### Finding the biaxial strain in the (11-20) plane that gives Al2O3 (R-3c) a chosen minimum direct gap

This section searches for the biaxial strain in the (11-20) plane that gives Al2O3 (R-3c) a minimum direct gap of 6.034 eV, within 0.020 eV, using LDA (VWN) in FLEUR MaX-R8.1. Before these calculations, the structures had been relaxed with r2SCAN. Calculations are available only at the following settings: -0.75, 0, +0.75 and +1.5 %.

At −0.75 %, the first calculation gives 6.267 eV. The first run used the setting at one end of the available range, and its result was too high. That leaves only the settings on one side, so the workflow moves on to +0.75 %, which gives 6.034 eV. Since this is close enough to 6.034 eV, within the tolerance, no further runs are needed. The search took two runs in total.